The aim is a crystal with a volume per atom of 18.606 Å³, within 0.600 Å³, chosen from 9 crystals that contain bismuth. Candidates are calculated one by one with PBEsol in VASP.

For every candidate the mean atomic mass is known in advance, as the following table shows.

| candidate | structure | mean atomic mass (u) |
|---|---|---|
| NbBi2Te3 | P-3m1 | 148.94 |
| ScFeBi2O6 | P4/mmm | 61.48 |
| Ag2HgBi | F-43m | 156.33 |
| AlGaBi2 | Pmc2_1 | 128.67 |
| BBiO4 | I-4 | 47.30 |
| TaNb3Ge4Bi2Sb2 | I4mm | 117.64 |
| InBiSe2 | R-3m | 120.44 |
| Bi2SO2 | P-3m1 | 96.40 |
| V3Bi2 | R-3m | 114.16 |

Within crystals that contain bismuth, earlier results point to a trend: the mean atomic mass and the volume per atom mostly increase together. I choose the next candidate with this in mind.

The first candidate is TaNb3Ge4Bi2Sb2. It gives 19.285 Å³. The result is too high. The next candidate should have a lower mean atomic mass, so I take V3Bi2, with 114.16 u, and obtain 18.495 Å³. That is within the tolerance, so this is the crystal I was looking for.